Using the unnamed code with PBE, the defect formation energy is calculated for candidates from 14 zinc vacancies, one at a time, until one reaches 5.408 eV within 0.100 eV. The outward shift of the neighbours of each candidate is known from earlier calculations and is listed below.

| candidate | crystal structure | defect | mean outward shift of neighbours (Å) |
|---|---|---|---|
| MgZn2Te3 | Pmm2 | Zn vacancy (site 2 of 3), cell of 23 atoms | -0.139 |
| ZnCd3Se3S | R3m | Zn vacancy, cell of 31 atoms | -0.045 |
| ZnCr2O4 | I4_1/amd | Zn vacancy, cell of 27 atoms | 0.097 |
| MgZnSeS | P3m1 | Zn vacancy (next to 3 S and 1 Se), cell of 47 atoms | 0.013 |
| ZnCd3Se2S2 | Cm | Zn vacancy, cell of 31 atoms | 0.017 |
| MgZnO2 | P3m1 | Zn vacancy, cell of 35 atoms | 0.255 |
| ZnPb | CsCl type | Zn vacancy, cell of 31 atoms | -0.012 |
| MgZn4CdO6 | Cm | Zn vacancy (site 3 of 4), cell of 35 atoms | 0.255 |
| MgZnSe2 | P3m1 | Zn vacancy, cell of 35 atoms | 0.059 |
| ZnIn2Se4 | I-4 | Zn vacancy, −1% biaxial strain in the (001) plane, cell of 34 atoms | -0.149 |
| Zn2SnO4 | spinel | Zn vacancy, cell of 27 atoms | 0.164 |
| ZnAlInO4 | R3m | Zn vacancy, cell of 48 atoms | 0.137 |
| Mg2ZnCdTe4 | P1 | Zn vacancy (site 1 of 2), cell of 31 atoms | -0.038 |
| Mg2ZnCdO4 | Cm | Zn vacancy, cell of 31 atoms | 0.272 |

For zinc vacancies, previous results indicate that the defect formation energy is mostly higher where the outward shift of the neighbours is larger, and the search makes use of this.

A first calculation, for the Zn vacancy in Mg2ZnCdO4, returns 5.538 eV.

This is too high, so a crystal with a smaller outward shift of the neighbours comes next: the Zn vacancy in MgZnO2, whose outward shift of the neighbours is 0.255 Å. It gives 5.532 eV.

With the value above the target, a candidate with a smaller outward shift of the neighbours is needed, and the Zn vacancy in Zn2SnO4 (0.164 Å) gives 5.468 eV.

The result is within tolerance of the target, which identifies this as the crystal sought.